Here we search for the number of layers that gives CaCdI4 (P2/m) a minimum direct gap of 2.54 eV, within 0.01 eV. Each run is a calculation with PBE+D3(BJ) in the unnamed code. One practical point before we go on: calculations can be done only at 1, 2, 3 and 4 layers.

Our first run is at 4 layers. It gives 2.51 eV. Here is what we know so far: the first run used the end of the range, and its value is too low. The remaining settings all lie on one side of it. Trying 3 layers next, we get 2.52 eV.

We moved in the right direction, but not far enough yet. The next run is at 2 layers, and it gives 2.54 eV. This falls within the tolerance, so the search is finished.